The biaxial strain in the (0001) plane at which Sc3In2N5 (R-3m) reaches a chosen in-plane stress

Problem: find the biaxial strain in the (0001) plane for which the in-plane stress of Sc3In2N5 (R-3m) is 5.58 GPa, within 1.00 GPa. Method: calculations with PET-OMAD-S, carried out in UPET. Runs are possible at -2.4, -1.2, +1.2 and +2.4 % and at no other setting.

We start at -1.2 %. The result is -5.42 GPa. It is known that more stretching needs more tensile stress. Since the value so far is too low, this points the search toward +2.4 %, and that setting gives 9.42 GPa. The linear estimate from the last two runs is about +1.5 %. The closest setting we can use is +1.2 %, and there the result is 4.89 GPa. That result is close enough to 5.58 GPa, and the search stops after three runs.